# Density of SiGe2Sn (P3m1) as a function of strain along [1-100] under uniaxial stress

Target: a density of 4.65 g/cm³ for SiGe2Sn (P3m1), within 0.01 g/cm³. Variable: strain along [1-100] under uniaxial stress. Method: PBE in GPAW. The set of possible settings is fixed. It consists of 0, +1.2, +2.4 and +3.6 %.

At 0 %, the first run gives 4.68 g/cm³.

Because stretching a crystal usually lowers its density and the current value is too high, the next setting to try is +1.2 %. This yields 4.65 g/cm³.

That meets the tolerance, and the search stops after two runs.